Which of 10 films that contain magnesium has a band gap of 2.232 eV, within 0.090 eV? The band gap is calculated with PBEsol in Quantum ESPRESSO, one candidate at a time.

The table lists the mean nearest-neighbour distance of every candidate, as known from earlier calculations.

| candidate | crystal structure | film | mean nearest-neighbour distance (Å) |
|---|---|---|---|
| Mg5Mn2Zn3O10(001) | – | 11 Å, Mn at the surface | 2.104 |
| MgGeN2(11-20) | R3m | 9.6 Å | 1.857 |
| La3Mg(111) | Cu3Au type | 5.8 Å | 3.333 |
| Mg2ZnO3(10-10) | P-3m1 | 5.2 Å | 1.960 |
| MgSiN2(100) | Pna2_1 | 5.3 Å | 1.745 |
| Mg2Si(110) | antifluorite | 6.7 Å | 2.701 |
| MgZn2Cd2Te5(010) | Imm2 | 8.9 Å | 2.671 |
| MgAl2(0001) | CdI2 type | 7.2 Å | 2.960 |
| MgTiBi2O6(11-20) | R-3 | 8.5 Å | 2.000 |
| MgZn2Se3(010) | Imm2 | 18.3 Å | 2.439 |

For films that contain magnesium, earlier results link a larger mean nearest-neighbour distance mostly to a smaller band gap. The next candidate is picked accordingly.

Mg2Si(110) comes first and yields 0.000 eV. Too low. Next is MgSiN2(100), whose mean nearest-neighbour distance is smaller (1.745 Å). Result: 2.393 eV. By a straight line through the last two results, the target lies at a mean nearest-neighbour distance of about 1.809 Å, so MgGeN2(11-20) (1.857 Å) is next: 0.762 eV. No remaining candidate lies in the required mean nearest-neighbour distance window of 1.745 Å to 1.857 Å, which follows from the results and the rule that guided the search. The search therefore stops here, after three runs. Closest was MgSiN2(100), at 2.393 eV.